**A search among crystals that contain boron for a chosen c-axis product of resistivity and mean free path**

The question was which of 9 crystals that contain boron has a c-axis product of resistivity and mean free path of 6.6 ×10⁻¹⁶ Ω m², within 0.8 ×10⁻¹⁶ Ω m². The c-axis product of resistivity and mean free path had to be calculated with PBE in VASP for one candidate at a time.

For each candidate, the volume per atom has been calculated previously and is given in the following table.

```
candidate          volume per atom (Å³)
LaPt2B2C (I4/mmm)                  13.6
CrB2 (P6/mmm)                       7.7
Sc2Si2B (I4/mmm)                   18.3
BaZn2B2 (I4/mmm)                   17.4
YB2 (P6/mmm)                       12.1
BaRh2B2 (I4/mmm)                   17.6
LaRh2B2C (I4/mmm)                  13.1
BaGa2B2 (I4/mmm)                   17.5
LuNi2B2C (I4/mmm)                  10.6
```

To choose the next candidate, I relied on earlier results for crystals that contain boron: those with a larger volume per atom mostly show a larger c-axis product of resistivity and mean free path. I began with BaGa2B2, whose c-axis product of resistivity and mean free path came out as 24.6 ×10⁻¹⁶ Ω m². To bring the value down, the next crystal needed a smaller volume per atom. I took YB2, with 12.1 Å³, and the result was 14.4 ×10⁻¹⁶ Ω m². From a linear estimate through the last two results, a volume per atom of about 8.0 Å³ would be needed. The nearest candidate left was CrB2, at 7.7 Å³, giving 5.3 ×10⁻¹⁶ Ω m². The result being too low, the next candidate was LuNi2B2C, which has a larger volume per atom (10.6 Å³). It gave 9.8 ×10⁻¹⁶ Ω m². I regret that the search ended without finding a crystal that meets the requirement. By the rule that guided it and by the results obtained, the volume per atom of the wanted crystal should fall between 7.7 Å³ and 10.6 Å³. No untried candidate lies in that interval. Of all the crystals computed, CrB2 came closest, with 5.3 ×10⁻¹⁶ Ω m².